Goal: the pressure where HfTiPb2O6 (P4/mmm)'s volume per atom comes to 12.63 Å³, within 0.03 Å³. Calculations are done with PET-MAD-S 1.6 in UPET. The choice of setting is limited to 0, 2, 4 and 8 GPa.

The calculation at 0 GPa comes first. It gives 13.18 Å³.

At this point the value is too high. The next setting follows from a known fact: pressure lowers the volume per atom. So we take 4 GPa. This gives 12.90 Å³.

Draw a straight line through the last two results. It meets the target near 7.9 GPa. So the next run is at 8 GPa, which gives 12.65 Å³.

This meets the target 12.63 Å³. No further runs are needed.